Our aim was to tune the biaxial strain in the (110) plane until the density of AlAs (zinc blende) came within 0.006 g/cm³ of 3.648 g/cm³. All runs were done in GPAW with PBEsol. Our choice was restricted to the settings we could actually run, which were -0.75, 0, +0.75 and +1.5 %.

The run at 0 % comes out at 3.684 g/cm³. So far the value is too high. We know that stretching a crystal usually lowers its density, so the next step was +0.75 %, which gave 3.646 g/cm³. This is close enough to 3.648 g/cm³, and we are done after two runs.